# A target mean nearest-neighbour distance among crystals that contain ruthenium

The question here is which of 15 crystals that contain ruthenium has a mean nearest-neighbour distance of 2.49 Å, within 0.02 Å. We calculate the mean nearest-neighbour distance for one candidate at a time, using SCAN in VASP 6.6.1.

Below are the candidates together with their known mean atomic mass.

| candidate | structure | mean atomic mass (u) |
|---|---|---|
| Hf2TiRuN4 | Pmmm | 70.2 |
| NiRuSi4 | R-3m | 45.4 |
| NbRuN2 | P4/mmm | 55.5 |
| Ni2RuGe | Heusler | 72.8 |
| Ta3RuO8 | Cmmm | 64.3 |
| Ru3Si2 | P-3m1 | 71.9 |
| RuSi | P2_13 | 64.6 |
| ZrRu | CsCl type | 96.1 |
| FeRuSi4 | P4/mmm | 44.9 |
| Co2Ni2RuSi10 | R3m | 41.1 |
| RuW | WC type | 142.5 |
| RuSb2 | Pnnm | 114.9 |
| Fe7Ru | P-6m2 | 61.5 |
| PtRu | P4/mmm | 148.1 |
| Sc3Al3Ga2Ru | P-62m | 50.7 |

To choose among the candidates, we relied on a trend seen in earlier results for crystals that contain ruthenium: a higher mean atomic mass mostly comes with a larger mean nearest-neighbour distance.

1. First we calculate Fe7Ru and obtain 2.40 Å.
2. The last result falls short, so we go to Ni2RuGe, where the mean atomic mass is higher (72.8 u). The calculation gives 2.50 Å.

Since this crystal meets the target, we stop here.